## Tuning the maximum zone-centre phonon frequency without LO shift of Si2Ge3Sn (Imm2) through the biaxial strain in the (001) plane

We look for the biaxial strain in the (001) plane that brings the maximum zone-centre phonon frequency without LO shift of Si2Ge3Sn (Imm2) to 381.58 cm⁻¹ (tolerance 1.00 cm⁻¹), calculating with PBEsol in VASP 6.6.1. Keep in mind that runs are restricted to -2.4, -1.2, 0, +1.2 and +2.4 %.

Run one is at 0 % and yields 396.84 cm⁻¹. That is too high. One run alone does not tell which way to go, so the next is at −2.4 %. It gives 411.24 cm⁻¹.

The linear estimate from the last two runs is about +2.5 %. The closest available setting is +2.4 %, and it gives 382.18 cm⁻¹. Good enough. The search is finished.